For MoSeS (single layer), the question is which strain along the line at right angles to a shortest lattice vector under uniaxial stress yields a band gap of 1.678 eV within 0.005 eV. Calculations with PBE, carried out in FLEUR, provide the answer. Structural relaxation had been carried out beforehand with PBEsol, and these structures were used without change. Calculations are available only at the following settings: 0, +0.5, +1 and +2 %.

We begin at 0 %, where the calculation yields 1.703 eV.

A value that is too high at the very end of the range leaves only one direction open. The search accordingly moves to +1 %, where the result is 1.661 eV.

A linear estimate from the last two results places the target near +0.60 %. We therefore run at +0.5 %, the closest available setting, and obtain 1.681 eV.

The value falls within the tolerance, and the search stops here, having used three runs.